The target is an electron affinity of 3.668 eV for SiGe (zinc blende), within 0.030 eV. To find the thickness of a hydrogen-capped film with (110) faces that gives it, runs with LDA in GPAW 26.7.0 were made. Only the following settings are available for the runs: 3.9, 5.9, 7.8 and 9.8 Å.

The first run, at 3.9 Å, gives 3.022 eV.
A value that is too low, from a first run at an extreme setting, leaves settings on one side only. Next in line was 7.8 Å, which gave 3.552 eV.
At 9.8 Å, beyond the last setting in the same direction, the result is 3.649 eV.
Since the result falls within the tolerance of the target, the search ends.